**CoNi2Pt2Si4 (P3m1): strain along [0001] under uniaxial stress required for a given uniaxial stress**

For CoNi2Pt2Si4 (P3m1), the strain along [0001] under uniaxial stress giving a uniaxial stress of 0.8 GPa, to within 0.2 GPa, was sought through a series of calculations with SevenNet-0 in SevenNet. The available settings were limited to -1, -0.5, +0.5 and +1 %, and no runs were made at other values.

A first calculation at -0.5 % yielded -0.8 GPa. The value so far was too low. Since more stretching needs more tensile stress, the next run used +1 %, which gave 1.6 GPa.

The straight line through the two most recent results crossed the target near +0.50 %. At +0.5 %, the nearest available setting, the result was 0.8 GPa. The target of 0.8 GPa was thereby met within the tolerance, and the search ended after three runs.